Screening crystals of space group R3m that contain arsenic for a given elastic constant C33

Which of 13 crystals of space group R3m that contain arsenic has an elastic constant C33 of 103.1 GPa, within 3.0 GPa? We calculate the elastic constant C33 one candidate at a time with MACE-MPA-0+D3(BJ) in MACE 0.3.16. Earlier calculations already provide the formation energy for every candidate, listed here.

| candidate | formation energy (eV/atom) |
|---|---|
| Al3Ga2As3P2 | -0.428 |
| Al2AsP | -0.497 |
| In3TlCdAs4Se | -0.186 |
| In5SbAs4 | -0.139 |
| Ga5AsP4 | -0.391 |
| Ga2AsP | -0.361 |
| Sb3AsTe5S | -0.132 |
| Ga2In2Sb3As | -0.098 |
| SiPbAsP | 0.103 |
| ZnAl4As4Se | -0.472 |
| GaIn4As5 | -0.191 |
| Ga5SbAs2P2 | -0.277 |
| BeSnAs2 | -0.075 |

Earlier results for crystals of space group R3m that contain arsenic show that those with a higher formation energy mostly have a lower elastic constant C33. This guides the choice of candidates.

The first result, for Al3Ga2As3P2, is 157.7 GPa.

Since the value is above the target, we turn to In3TlCdAs4Se, with a higher formation energy of -0.186 eV/atom. It returns 88.4 GPa.

Linear estimate from the last two results: a formation energy of about -0.237 eV/atom. The nearest remaining candidate, Ga5SbAs2P2 at -0.277 eV/atom, gives 140.9 GPa.

A straight line through the last two results puts the target at a formation energy of about -0.211 eV/atom. Of the remaining candidates, GaIn4As5 comes nearest (-0.191 eV/atom), and it gives 104.6 GPa.

This is within the tolerance, so this crystal is the one sought.